Using PET-OMAD-S in UPET, we calculate the heat capacity at 300 K of 17 crystals of space group P6_3/mmc one at a time until one comes to 18.5 J/(K·mol of atoms), within 0.4 J/(K·mol of atoms).

The following table summarises what earlier calculations tell us about the volume per atom of each candidate.

| candidate | volume per atom (Å³) |
|---|---|
| ReB2 | 8.97 |
| CoAgO2 | 10.69 |
| TiBeSi | 12.28 |
| BaLiBi | 32.27 |
| K3Sb | 41.67 |
| KZnP | 23.73 |
| LiNbO2 | 9.40 |
| Li3P | 14.33 |
| C | 5.64 |
| GaInO3 | 11.58 |
| ZrBeSi | 14.24 |
| LiNbS2 | 15.38 |
| Pd | 14.57 |
| AlInO3 | 10.94 |
| SrAuSb | 27.23 |
| HfBeSi | 13.84 |
| Cu | 11.33 |

Within crystals of space group P6_3/mmc, earlier results show the volumes per atom and heat capacities at 300 K mostly rising together, with a larger volume per atom usually meaning a higher heat capacity at 300 K. This is what guides our choice.

For the first candidate, Li3P, the calculation gives 21.0 J/(K·mol of atoms).

Too high, so we move to a smaller volume per atom and try ReB2 (8.97 Å³). Its result is 15.8 J/(K·mol of atoms).

A straight line through the last two results puts the target at a volume per atom of about 11.75 Å³. Of the candidates left, GaInO3 comes nearest (11.58 Å³), and it gives 19.6 J/(K·mol of atoms).

The straight line through the last two results meets the target at a volume per atom of about 10.82 Å³, so AlInO3, with 10.94 Å³, comes next. It gives 18.4 J/(K·mol of atoms).

This is the crystal we were looking for, and the search ends here.